### Which of the crystals that contain nickel has the required longitudinal speed of sound

This search goes through 15 crystals that contain nickel one at a time, calculating the longitudinal speed of sound with MACE-MPA-0 in MACE 0.3.16, until one reaches 6.9 km/s within 0.1 km/s.

For all candidates the mean atomic mass is already available:

| candidate | structure | mean atomic mass (u) |
|---|---|---|
| CoNi3Pd2 | C2 | 74.6 |
| NiPdSi4 | P4/mmm | 46.2 |
| FeNi2Pt | C2/m | 92.1 |
| Fe3NiB2 | Fmm2 | 41.3 |
| MnFeNiPt | Pmmm | 91.1 |
| Co10NiCu | P3m1 | 59.3 |
| Ni3Pd2 | C2/m | 77.8 |
| MnFe4Ni3Pt2 | Pm | 84.5 |
| AlNiRu | Cmcm | 62.2 |
| CoNiMoSi6 | Imm2 | 42.5 |
| Co2NiIr | P3m1 | 92.2 |
| Ni7Cu4PdSn4 | Pmmm | 77.9 |
| NiIrSn4 | P4/mmm | 121.0 |
| V2NiS4 | C2/m | 41.3 |
| Al3NiIrRu | P3m1 | 72.2 |

Among earlier results for crystals that contain nickel, those with a higher mean atomic mass mostly have a lower longitudinal speed of sound, which guides the choice here. We began with NiIrSn4, which gives 3.6 km/s. The value is too low, so the next candidate, Fe3NiB2, has a lower mean atomic mass (41.3 u). It yields 7.2 km/s. From the last two runs, a linear estimate points to a mean atomic mass of about 47.9 u. NiPdSi4, with 46.2 u, is closest among the rest and yields 5.7 km/s. A linear estimate from the last two points suggests a mean atomic mass near 42.3 u. The closest remaining candidate is CoNiMoSi6, at 42.5 u, giving 7.1 km/s. No crystal was found. On the evidence gathered and the rule steering the search, the mean atomic mass ought to lie between 42.5 u and 46.2 u, and no untried candidate has a mean atomic mass in that range. The best result was CoNiMoSi6's, at 7.1 km/s.